Search for the pressure that gives Sn (diamond) a target volume per atom

At which pressure does Sn (diamond) have a volume per atom of 30.9 Å³? A deviation of up to 0.3 Å³ is accepted. The search uses LDA calculations run in GPAW. Runs are possible only at the following settings: 0, 1.5, 3 and 6 GPa.

The search starts at 0 GPa. The result is 33.6 Å³. Status: the value is too high. Known relation: pressure lowers the volume per atom. Next setting: 1.5 GPa. Result: 32.6 Å³.

Drawing a straight line through the last two runs puts the target at about 4.1 GPa. The run is made at 3 GPa, as close as possible. It gives 31.7 Å³. The last change helped but fell short. The next setting, 6 GPa, lies further in the same direction. It gives 30.3 Å³. Between 3 GPa and 6 GPa there is no further setting. Their results enclose the target of 30.9 Å³. Each result is outside the tolerance. The nearest is 6 GPa. It gives 30.3 Å³. The target would be reached at about 4.7 GPa on a straight line.

The following table gives every run described so far. The rows follow the order in which the runs were made.

```
pressure (GPa)  volume per atom (Å³)
0                               33.6
1.5                             32.6
3                               31.7
6                               30.3
```